# Finding the biaxial strain in the (0001) plane that gives HfTi2Mo3N6 (P3m1) a chosen strain normal to the plane

Calculations with PET-OMAD-S in UPET 0.3.1 are used to find out at which biaxial strain in the (0001) plane the strain normal to the plane of HfTi2Mo3N6 (P3m1) equals 0.5 %, within 0.1 %. Only the following settings are available for runs: -1.6, -0.8, +0.8 and +1.6 %.

Starting at +0.8 %, we find -0.6 %. At this stage the value is too low. Physics helps with the next step: a crystal that is stretched in a plane usually gets thinner across it. We therefore choose -0.8 %, which gives 0.5 %. Since this is within the tolerance, the search is finished after two runs.